This search targets a volume per atom of 12.696 Å³ (within 0.100 Å³) for Na2GeO3 (Cmc2_1), varying the pressure. All runs use PBEsol in GPAW. Runs can be performed at 0, 5, 10, 15 and 20 GPa, but not at any intermediate setting.

Starting at 0 GPa, we obtain 14.019 Å³. The result so far is too high. Since pressure lowers the volume per atom, we move to 10 GPa, which gives 12.258 Å³. With the target between the values at 0 GPa and 10 GPa, we run at 5 GPa and get 12.993 Å³. The target of 12.696 Å³ lies between the results for 5 GPa and 10 GPa, which are neighbouring settings, but neither is within the tolerance. The closest is 5 GPa, with 12.993 Å³. A straight line between the two results reaches the target at about 7.0 GPa.

All the runs described above appear in the following table, in the order in which they were made.

```json
[
  {"pressure (GPa)": 0, "volume per atom (Å³)": 14.019},
  {"pressure (GPa)": 10, "volume per atom (Å³)": 12.258},
  {"pressure (GPa)": 5, "volume per atom (Å³)": 12.993}
]
```